Using VASP with PBEsol, we look for the share of O replaced by N at which the density of states near the Fermi level of RuWO5 (Amm2) comes to 0.26 states/eV per atom, to within 0.01 states/eV per atom. Runs are possible only at 0, 5, 10 and 20 %.

Starting at 10 % yields 0.29 states/eV per atom. One point cannot show which way lowers the value, so a second run is made at 20 %: 0.42 states/eV per atom. Since the last step moved away from the target, the next run is at 0 % on the other side, giving 0.26 states/eV per atom. The target of 0.26 states/eV per atom is met within the tolerance, and the search is complete after three runs.